For Pd (fcc), we look for the share of Pd replaced by Au that gives a Young's modulus of 143.1 GPa within 0.4 GPa. Each run is a calculation with PBEsol in Quantum ESPRESSO 7.5. Calculations can be carried out only at the following settings: 0, 50, 75 and 100 %.

The run at 75 % serves as a starting point and gives 81.7 GPa. The result falls short of the target. With only one run, the direction is not yet known, so 0 % is tried next, giving 144.1 GPa. Between 0 % and 75 % the value passes the target. The setting 50 % in this interval is tried next and yields 143.2 GPa. This result lies within the tolerance of the target, and the search ends here.